# Tuning the volume per atom of ScVSi2 (Pmc2_1) by strain along [001] under uniaxial stress

Search for the strain along [001] under uniaxial stress that brings the volume per atom of ScVSi2 (Pmc2_1) to 15.726 Å³, within 0.010 Å³, using PBE calculations in VASP 6.6.1. We are restricted to 0, +1.5, +3 and +4.5 %. Any other setting cannot be run.

The first calculation, at 0 %, comes out at 15.431 Å³.
As the value is too low and stretching a crystal usually gives it more volume, the search moves to +3 %. This gives 15.630 Å³.
The last two runs, joined by a straight line, meet the target at roughly +4.4 %. Using +4.5 %, the nearest available, gives 15.729 Å³.
That meets the target of 15.726 Å³ within tolerance. No further runs needed.